The task is to find which of 14 crystals of three elements reaches an elastic constant C44 of 61 GPa ±6 GPa. Candidates are run one by one with r2SCAN in the unnamed plane-wave code.

Each candidate's volume per atom, from earlier calculations:

```
candidate                  volume per atom (Å³)
BaWO4 (I4_1/a)                             16.8
PtRhRu2 (P4mm)                             14.0
TaAl10W (P312)                             15.5
NbNiMo2 (Heusler)                          15.0
TaNbMo2 (Heusler)                          16.7
PtRhIr2 (P4mm)                             14.4
SnSiO4 (P-42_1m)                            9.8
TaNbC2 (P-4m2)                             14.0
PbTiO3 (cubic perovskite)                  12.2
Mg2Cd3Se5 (I-4m2)                          27.8
GaFeCo2 (Heusler)                          11.4
Cd2SeS (P4/mmm)                            21.6
Zr2TlC (P6_3/mmc)                          18.5
AgSbO3 (Fd-3m)                             13.6
```

Among crystals of three elements, those with a larger volume per atom have mostly had a lower elastic constant C44 in earlier results. That guides which candidate to try. TaNbC2 goes first and gives an elastic constant C44 of 89 GPa. Above the target. A larger volume per atom is tried with TaNbMo2 (16.7 Å³), which gives 58 GPa. This crystal fits, so the search stops.